# Search for the pressure at which AlBN2 (Pmma) reaches a target band gap

The band gap of AlBN2 (Pmma) is to reach 2.326 eV, within 0.006 eV, by choice of the pressure. Runs use LDA in CP2K 2026.2. The structures used here were relaxed with rev-vdW-DF2 in advance. No settings other than 0, 1.5, 3 and 4.5 GPa are available for runs.

The first run, at 0 GPa, gives 2.381 eV. The result of the first run, made at an end of the range, is too high. Only settings on one side are left, and 1.5 GPa comes next, giving 2.327 eV. That is close enough to the target, so the search stops here.